The task was to find the share of O replaced by S at which the density of W2MoO9 (Cmmm) reached 3.93 g/cm³, within 0.03 g/cm³. This was determined with PET-OMAD-S calculations in UPET. Runs were possible only at 0, 33.3, 66.7, 88.9 and 100 %.

A first calculation at 0 % returned 5.60 g/cm³. Since the first run was already at the limit of the range and gave too high a value, the remaining settings all lay in one direction. 33.3 % was selected next. Result: 4.99 g/cm³. By linear estimate from the two latest runs, the target lay near 91 %. The next run used 88.9 % and gave 3.94 g/cm³. This was within the tolerance, and the search ended after three runs.